# Identifying, among crystals of three elements, a crystal with a specified minimum direct gap

Among 12 crystals of three elements, a crystal is sought with a minimum direct gap of 6.60 eV, within a tolerance of 0.20 eV. The minimum direct gap of each candidate is calculated in turn with PBE, using VASP 6.6.1. Relaxation of the crystal structures was carried out in advance with r2SCAN. The mean atomic mass of each candidate, already known, is listed in the following table.

```
candidate  structure  mean atomic mass (u)
LuTaO4         P-4m2                 69.99
GaInS2          I222                 62.17
ZnSiN2          R-3m                 30.37
SiCO4           P2_1                 17.35
Zr4HfO10        R-3m                 46.89
Ti2Pb3O7      I4/mmm                 69.11
RbCuO         I4/mmm                 55.00
ZrSiO4      I4_1/amd                 30.55
AlGa4As5        Imm2                 68.05
GaAl3N4           Pm                 25.84
LaYCl6           P-6                 55.06
ZrHfO4       P-42_1m                 55.62
```

The choice is guided by a trend in earlier results for crystals of three elements: those with a higher mean atomic mass mostly show a smaller minimum direct gap. The first candidate is Zr4HfO10, for which the minimum direct gap comes out as 3.76 eV. Being too low, this value points to a crystal with a lower mean atomic mass. SiCO4, with 17.35 u, is calculated next and gives 6.71 eV. This crystal thus satisfies the criterion, and the search ends here.